The goal is a crystal with a maximum zone-centre phonon frequency without LO shift of 226.3 cm⁻¹, within 20.0 cm⁻¹, from a pool of 17 crystals of two elements. Calculations with PBE, run in VASP 6.6.1, check the candidates one by one.

What is known in advance is the mean atomic mass of each candidate, given in the following table.

| candidate | mean atomic mass (u) |
|---|---|
| CdSb2 (Pna2_1) | 118.64 |
| TiGe (P6_3/mmc) | 60.25 |
| Cr2S3 (R-3) | 40.03 |
| RhRu3 (P-6m2) | 101.53 |
| TaMo (CsCl type) | 138.45 |
| Si3Sn (R3m) | 50.74 |
| IrSe2 (Pa-3) | 116.72 |
| SiO2 (P6_222) | 20.03 |
| RbF (rock salt) | 52.23 |
| VO2 (I4_1/amd) | 27.65 |
| CdTe (wurtzite) | 120.00 |
| Li2Pb (cubic Laves) | 73.69 |
| Al3Co (P-3m1) | 34.97 |
| Ag2Hg (P6/mmm) | 138.78 |
| Li2S (antifluorite) | 15.31 |
| ErAs (rock salt) | 121.09 |
| Ta3C2 (R3m) | 113.37 |

Within crystals of two elements, earlier results link a higher mean atomic mass to a lower maximum zone-centre phonon frequency without LO shift in most cases. That link steers the choice.

We begin with CdTe. Its maximum zone-centre phonon frequency without LO shift comes out as 134.8 cm⁻¹. The result is too low. Aiming higher, we pick a candidate with a lower mean atomic mass, namely RhRu3 with 101.53 u, and obtain 258.1 cm⁻¹. A straight line through the last two results puts the target at a mean atomic mass of about 106.29 u. Of the crystals left, Ta3C2 comes nearest, at 113.37 u, and gives 647.6 cm⁻¹. With Ta3C2, the result drifts away from the target instead of toward it, so factors besides mean atomic mass play a part. The search moves on. Since the result is too high, the search turns to CdSb2, whose mean atomic mass is higher at 118.64 u. Its result is 173.6 cm⁻¹. The result lies below the target. We move to a crystal with a lower mean atomic mass, IrSe2 (116.72 u), and get 225.2 cm⁻¹. The value lies within the tolerance, which makes this crystal the answer to the search.